# Search among crystals of space group R-3m that contain nitrogen for a target longitudinal speed of sound

The aim is to find, among 12 crystals of space group R-3m that contain nitrogen, one with a longitudinal speed of sound of 3.41 km/s, within 0.20 km/s. Candidates are calculated one by one with PET-OMAD-S in UPET.

Candidates and their volume per atom, from prior calculations:

```
candidate	volume per atom (Å³)
Ba2BrN	28.5
ZrTi4N5	9.8
Hf2Nb3N5	10.8
Ca2NCl	18.4
Ba2NCl	27.0
Sr2NCl	22.3
Ge3Sn3N8	11.6
ZrHf2TaN4	11.2
ZnGeN2	9.5
TaNbCN	10.8
Sc6AlN7	10.7
Sc2AlIn2N5	11.1
```

Trend from earlier results, limited to crystals of space group R-3m that contain nitrogen: larger volume per atom, mostly lower longitudinal speed of sound. Candidates are picked accordingly.

1. For Ge3Sn3N8, the first candidate, the longitudinal speed of sound comes out as 7.18 km/s.
2. The result exceeds the target. Next is a crystal with a larger volume per atom, Ba2NCl (27.0 Å³), which gives 3.57 km/s.

This is the crystal that was looked for, after two runs.